The aim is to find the shear strain between [100] and [001] that brings the mean nearest-neighbour distance of CuPt (P4/mmm) to 2.585 Å, within a tolerance of 0.001 Å. The calculations are carried out with EAM in LAMMPS 22 Jul 2025. It should be recorded that runs were possible at 0, +0.75, +1.5 and +2.25 % and at no other settings.

Starting at 0 %, the calculation yielded 2.597 Å. Because the first run was made at the extreme setting and its result was too high, the search can proceed in one direction only. The run at +1.5 % followed and gave 2.585 Å. This result falls within the accepted tolerance around the target of 2.585 Å. No further setting was tested.